Target maximum zone-centre phonon frequency without LO shift within crystals that contain gallium

This search goes through 13 crystals that contain gallium, one at a time, until one shows a maximum zone-centre phonon frequency without LO shift of 144 cm⁻¹ within 20 cm⁻¹. Method: RPBE in VASP 6.6.1.

Volume per atom of each candidate, from earlier calculations:

\begin{tabular}{lrr}
\hline
candidate & structure & volume per atom (Å³) \\
\hline
GaAs & zinc blende & 24.49 \\
GaN & wurtzite & 12.03 \\
GaN & NiAs type & 10.23 \\
GaAlAs2 & P-4m2 & 24.27 \\
GaAgSi & half-Heusler & 19.64 \\
Ga2Pt & antifluorite & 18.57 \\
TaGaC2 & P6\_3mc & 13.86 \\
LiGa2 & fluorite & 18.77 \\
VGaC2 & P6\_3mc & 12.43 \\
GaAuSi & half-Heusler & 19.41 \\
GaAs & wurtzite & 24.45 \\
Ga2Au & antifluorite & 20.67 \\
GaSb & zinc blende & 31.06 \\
\hline
\end{tabular}

Earlier results for crystals that contain gallium show that those with a larger volume per atom mostly have a lower maximum zone-centre phonon frequency without LO shift. This guides the choice.

The first candidate is GaAuSi. Its maximum zone-centre phonon frequency without LO shift comes out as 179 cm⁻¹. Since the value is too high, GaAgSi is tried next for its larger volume per atom of 19.64 Å³. It gives 197 cm⁻¹. The result for GaAgSi moved away from the target, against the rule of thumb, so the volume per atom is not all that counts. The search goes on. Since the value is too high, Ga2Au is tried next for its larger volume per atom of 20.67 Å³. It gives 127 cm⁻¹. Found after three runs: this crystal is within the tolerance of the target value.